For BaSn2PbO6 (Amm2), we look for the biaxial strain in the (001) plane that brings the mean nearest-neighbour distance to 2.2111 Å, allowing a tolerance of 0.0008 Å. Each run is a calculation with SevenNet-l3i5 in SevenNet 0.13.0. It is worth stating the constraint explicitly: the only settings available for runs are 0, +1, +2 and +3 %.

Starting at 0 %, we find 2.1948 Å.

The value so far is too low. Since stretching a crystal usually moves its atoms apart, the next setting should lie on the side this indicates, and so we take +2 %, which gives 2.2072 Å.

A linear estimate from the last two runs puts the target at roughly +2.6 %. The nearest setting is +3 %, which gives 2.2113 Å.

The result is close enough to the target of 2.2111 Å, and no further runs are needed.